Task: find the biaxial strain in the (100) plane at which ZnCoPt2O4 (P2/m) has a mean nearest-neighbour distance of 1.8987 Å (tolerance 0.0009 Å). Calculations are run with PBEsol in the unnamed plane-wave code. Runs are possible only at the following settings: -3, -2, -1 and 0 %.

Starting at 0 %, a value of 1.9170 Å is found. The value so far is too high. Since stretching a crystal usually moves its atoms apart, the next setting was taken on the side this indicates: -2 %, which gave 1.9043 Å. The last two runs, joined by a straight line, put the target near -2.9 %. At -3 %, the nearest available setting, 1.8987 Å is obtained. This falls within the tolerance, so no further settings were tried.